For Cu3Ag3Sn2 (Amm2), the density depends on the biaxial strain in the (010) plane. We look for the setting that gives 9.173 g/cm³, within 0.010 g/cm³, using PET-OMat-S in UPET. Only a fixed set of settings can be run: -2, -1, 0, +1 and +2 %.

The first run, at 0 %, gives 9.091 g/cm³. Here the result is too low. Since stretching a crystal usually lowers its density, we can tell where to look rather than guess. The next run uses −2 %, and it yields 9.176 g/cm³. The result lies within the tolerance, so no further runs are needed.